Which of 9 crystals that contain indium has a minimum direct gap of 2.391 eV, within 0.090 eV? The minimum direct gap is calculated with SCAN in VASP 6.6.1, one candidate at a time. The crystal structures were relaxed beforehand with r2SCAN. For guidance, here is the known mean atomic mass of each candidate:

| candidate | structure | mean atomic mass (u) |
|---|---|---|
| In2Si2O7 | C2/m | 36.16 |
| NaInS2 | I-42d | 50.48 |
| ScAl2InN4 | P2/m | 33.72 |
| AlIn3As4 | Cm | 83.89 |
| CsNb2InO7 | P4/mmm | 49.59 |
| AlIn5N6 | P3m1 | 57.09 |
| AlIn2SbAs2 | Imm2 | 88.04 |
| InTe | I4/mcm | 121.21 |
| AlIn2AsN4 | Pm | 48.45 |

Earlier work on crystals that contain indium links mean atomic mass to minimum direct gap. A higher mean atomic mass mostly comes with a smaller minimum direct gap. The choice of candidates follows this.

First comes AlIn2SbAs2. The calculated minimum direct gap is 0.175 eV. The result is below the target, so we pick a crystal with a lower mean atomic mass. This is In2Si2O7, with 36.16 u. It yields 3.509 eV. By a linear estimate, the target corresponds to a mean atomic mass of about 53.56 u. Among those left, NaInS2 (50.48 u) is closest. The calculation gives 2.472 eV. The result matches the target within the tolerance. The search ends with this crystal after three runs.